## Finding the pressure at which Ru (hcp) reaches a target lattice parameter a

The task is to bring the lattice parameter a of Ru (hcp) to 2.686 Å, within 0.002 Å, by changing the pressure. Each run is a PBE calculation in CP2K. The available settings are 0, 4, 8, 12 and 16 GPa. Runs at any other setting are not possible.

The first setting is 0 GPa. It gives 2.730 Å. The last run gives a value that is too high. The next setting follows from the fact that pressure usually shortens the lattice parameters. It is 8 GPa, and it gives 2.707 Å.

A straight line through the last two runs reaches the target at about 15.3 GPa. The nearest available setting is 16 GPa. It gives 2.687 Å. We have reached the target. The setting is 16 GPa, and the value is 2.687 Å.